**A crystal with a given defect formation energy among tantalum vacancies in crystals that contain carbon**

Which of 9 tantalum vacancies in crystals that contain carbon has a defect formation energy of 3.346 eV, within 0.100 eV? The defect formation energy is calculated with r2SCAN in VASP, one candidate at a time.

The outward shift of the neighbours of every candidate is already known from earlier calculations. The table lists these values.

| candidate | crystal structure | defect | mean outward shift of neighbours (Å) |
|---|---|---|---|
| Ta2C | CdI2 type | Ta vacancy, cell of 26 atoms | 0.09 |
| TaSiC2 | R3m | Ta vacancy, cell of 27 atoms | 0.09 |
| TaNb2CN2 | P3m1 | Ta vacancy, cell of 23 atoms | 0.11 |
| ScTaC2 | Pmmn | Ta vacancy, cell of 31 atoms | 0.12 |
| TaWMo2C4 | P3m1 | Ta vacancy, cell of 31 atoms | 0.08 |
| ZrTaC2 | R-3m | Ta vacancy, cell of 27 atoms | 0.12 |
| TaAlSiC | R3m | Ta vacancy, cell of 27 atoms | 0.04 |
| Ta3AlC2 | P6_3/mmc | Ta vacancy (3-fold site), cell of 47 atoms | 0.00 |
| Ta3CN2 | Pmm2 | Ta vacancy (site 3 of 4), cell of 23 atoms | 0.14 |

For tantalum vacancies in crystals that contain carbon, earlier results link outward shift of the neighbours and defect formation energy: where the outward shift of the neighbours is larger, the defect formation energy is mostly higher. This trend guides the choice.

We start with the Ta vacancy in TaNb2CN2 and obtain 4.085 eV. This is too high, so the next candidate has a smaller outward shift of the neighbours: the Ta vacancy in TaSiC2, at 0.09 Å. It gives 3.387 eV. That meets the tolerance. The search ends here after two runs.